At which pressure does the density of states near the Fermi level of BaFe2As2 (I4/mmm) come to 0.55 states/eV per atom, within 0.01 states/eV per atom? We answer this with calculations using PBEsol in VASP. Only the settings 0, 5, 10 and 20 GPa were available for the calculations.

Our first run is at 0 GPa, and it comes out at 0.62 states/eV per atom. Because the starting setting was already at the edge of the range, a result that is too high leaves the search with only one direction to move in. Trying 5 GPa next gives 0.59 states/eV per atom. A straight line through the last two runs reaches the target at about 11.7 GPa. The nearest available setting is 10 GPa, which gives 0.55 states/eV per atom. The result is within the tolerance, so the search is complete after three runs in total.